The goal is to find which of 14 crystals of space group R3m that contain nitrogen has a density of 12.7 g/cm³, within 0.1 g/cm³. The density is calculated with PET-OMAD-S in UPET, one candidate at a time.

The mean atomic mass does not need to be calculated. The table lists it for every candidate.

| candidate | mean atomic mass (u) |
|---|---|
| YSc2InN4 | 43.7 |
| Ga5As2PN2 | 55.7 |
| Sc3GaInN5 | 38.9 |
| Y2Al2GaN5 | 37.2 |
| HfGe2N4 | 54.3 |
| ZnSnAsN | 68.3 |
| ScBN2 | 20.9 |
| HfTiN2 | 63.6 |
| Zr2Nb2MoN5 | 53.4 |
| Ga4In3N7 | 51.5 |
| Ti2NbN2 | 43.3 |
| In2PN | 68.7 |
| Hf6NbC4N3 | 89.6 |
| TiVCN | 31.2 |

We use a trend to guide the search. For crystals of space group R3m that contain nitrogen, earlier results link a higher mean atomic mass to a higher density in most cases.

First, Zr2Nb2MoN5 is calculated. The result is 8.2 g/cm³.

The value lies below the target. A crystal with a higher mean atomic mass is therefore next. This is Hf6NbC4N3, at 89.6 u. The result is 12.7 g/cm³.

Hf6NbC4N3 meets the target with 12.7 g/cm³. This took two runs.